Search over biaxial strain in its plane for the minimum direct gap of Sb2Te2Se (single layer)

At which biaxial strain in its plane does the minimum direct gap of Sb2Te2Se (single layer) reach 0.886 eV, within 0.009 eV? Calculations with LDA in FLEUR MaX-R8.1 answer this. Before these calculations, all structures had been relaxed with PBE. The available settings are limited to 0, +1.2, +2.4 and +4.8 %.

At +2.4 %, the first result is 0.810 eV.

Too low, but the direction is not yet known, so the next run is at +1.2 %. It gives 0.852 eV.

A linear estimate from the last two results puts the target near +0.2 %. The closest setting is 0 %, which gives 0.891 eV.

The value is close enough to the target, so no further run is needed. The search took three runs.